Which of 10 crystals of space group P3m1 that contain sulfur has a volume per atom of 26.983 Å³, within 0.200 Å³? We calculate the volume per atom with Stillinger-Weber in LAMMPS, one candidate at a time.

We already know the mean atomic mass of every candidate, as the table shows.

```
candidate	mean atomic mass (u)
Zn5CdTe5S	92.45
ZnHgS2	82.52
Hg3SeS2	124.14
Zn2Hg2SeS3	88.39
Zn3Hg3SeS5	86.43
Cd3Hg5S8	99.79
Cd2TeS	96.12
Zn7CdS8	51.66
Zn2Cd4TeS5	72.36
Zn2CdSe2S	72.20
```

The choice follows a trend seen in earlier results for crystals of space group P3m1 that contain sulfur. Those with a higher mean atomic mass mostly have a larger volume per atom.

1. First we calculate Zn5CdTe5S, which gives a volume per atom of 27.573 Å³.
2. Since the value lies above the target, we move to a lower mean atomic mass and take Zn3Hg3SeS5, at 86.43 u. It yields 22.850 Å³.
3. A straight line through the last two results puts the target at a mean atomic mass of about 91.70 u. Of the candidates left, Zn2Hg2SeS3 comes nearest (88.39 u), and it gives 23.131 Å³.

After three runs, we stop the search. The rule and the results point to a mean atomic mass between 88.39 u and 92.45 u, and no candidate we have not yet tried lies in that window. Zn5CdTe5S comes closest, with 27.573 Å³.